## Selecting a crystal by its volume per atom from among crystals of space group P4_2/mnm that contain oxygen

Calculations with PET-MAD-S 1.6 in UPET are used to identify which of 9 crystals of space group P4_2/mnm that contain oxygen has a volume per atom of 12.582 Å³, to within 0.200 Å³. They are done one candidate at a time. Each candidate's mean atomic mass is available beforehand and is shown in the table.

| candidate | mean atomic mass (u) |
|---|---|
| ZrO2 | 41.1 |
| BeO | 12.5 |
| SeO2 | 37.0 |
| SiO2 | 20.0 |
| TiO2 | 26.6 |
| In2MoO6 | 46.8 |
| GeO2 | 34.9 |
| MgO | 20.2 |
| HfO2 | 70.2 |

The choice is guided by earlier results for crystals of space group P4_2/mnm that contain oxygen, which show that those with a higher mean atomic mass mostly have a larger volume per atom.

1. For GeO2, taken first, the result is 9.315 Å³.
2. Too low. We move to a higher mean atomic mass and take HfO2, whose mean atomic mass is 70.2 u. The result is 12.526 Å³.

With this value the target of 12.582 Å³ is met within the tolerance, and this crystal is taken as the one sought.